# A search for band gap among crystals that contain tin

The aim is to find, among 12 crystals that contain tin, one with a band gap of 3.917 eV, give or take 0.100 eV. Candidates are calculated one by one with revTPSS in VASP 6.6.1. Structure relaxation was done separately, with r2SCAN, ahead of the calculations reported here.

Here is the mean atomic mass of every candidate, which is known beforehand.

```json
[
  {"candidate": "CaSn (Cmcm)", "mean atomic mass (u)": 79.4},
  {"candidate": "In5Ag2Sn (P4mm)", "mean atomic mass (u)": 113.6},
  {"candidate": "SnO2 (rutile)", "mean atomic mass (u)": 50.2},
  {"candidate": "ZrSnS4 (Cmmm)", "mean atomic mass (u)": 56.4},
  {"candidate": "Si3SnO8 (Immm)", "mean atomic mass (u)": 27.6},
  {"candidate": "MgSnTeSe (Ima2)", "mean atomic mass (u)": 87.4},
  {"candidate": "Ba3Nb2SnO9 (P6_3/mmc)", "mean atomic mass (u)": 57.4},
  {"candidate": "SiSn (C222)", "mean atomic mass (u)": 73.4},
  {"candidate": "Hf3SnPb2O9 (P-3m1)", "mean atomic mass (u)": 80.8},
  {"candidate": "Ni2Cu3Pd4Sn3 (P3m1)", "mean atomic mass (u)": 90.8},
  {"candidate": "Sr3HfSnO7 (I4mm)", "mean atomic mass (u)": 56.0},
  {"candidate": "SrCaSn2O6 (P4/mmm)", "mean atomic mass (u)": 46.1}
]
```

The choice is guided by a trend seen earlier for crystals that contain tin: those with a higher mean atomic mass tend to have a smaller band gap.

We start with Sr3HfSnO7. Its band gap comes out at 3.247 eV. Since the value falls short, we turn to SrCaSn2O6, with a lower mean atomic mass of 46.1 u. The result is 1.783 eV. The result for SrCaSn2O6 moved away from the target, against the rule of thumb, so mean atomic mass is not all that counts. The search goes on. Since the value falls short, we turn to Si3SnO8, with a lower mean atomic mass of 27.6 u. The result is 3.909 eV. This crystal meets the target, so the search is done.